# A search among crystals of four elements for a chosen minimum direct gap

I sought, among 11 crystals of four elements, a crystal with a minimum direct gap of 1.872 eV within 0.100 eV. The minimum direct gap was computed with HSE06@PBE in GPAW, one candidate at a time. Before these calculations, I relaxed the structures with a different method, r2SCAN. The candidates and their known mean atomic masses are as follows.

| candidate | structure | mean atomic mass (u) |
|---|---|---|
| ZnGa4CdSe8 | C2 | 77.7 |
| AlGaIn4N6 | Cm | 53.3 |
| NaCdBO3 | C2/c | 32.4 |
| GaCd2AgS4 | Pmn2_1 | 66.3 |
| Al3Ga3As2P4 | Pmm2 | 47.0 |
| SiGeSn2O8 | P2 | 38.8 |
| Cs4GePb3Br12 | Im-3m | 109.2 |
| ZnBeCdSe3 | P3m1 | 70.6 |
| NaLaZr2O6 | Fm-3m | 44.0 |
| SiGe2SnO8 | Cmmm | 35.0 |
| HfZn2SiO6 | P2_1/c | 43.3 |

My choice is guided by earlier results for crystals of four elements, in which those with a higher mean atomic mass mostly show a smaller minimum direct gap.

The search starts with SiGe2SnO8. Its minimum direct gap is 3.770 eV.

Since the value exceeds the target, the next candidate should have a higher mean atomic mass. I chose ZnBeCdSe3 (70.6 u) and obtained 2.016 eV.

A linear estimate from the last two results places the target near a mean atomic mass of 73.5 u. The closest remaining candidate is ZnGa4CdSe8 (77.7 u), which gives 2.292 eV.

The result for ZnGa4CdSe8 moved away from the target, contrary to the rule of thumb, so the mean atomic mass is evidently not all that matters. I continue the search nonetheless. As the value is too high, I went on to Cs4GePb3Br12, whose mean atomic mass of 109.2 u is higher. The calculation gives 1.890 eV.

This crystal is the one sought, and four runs were enough to find it.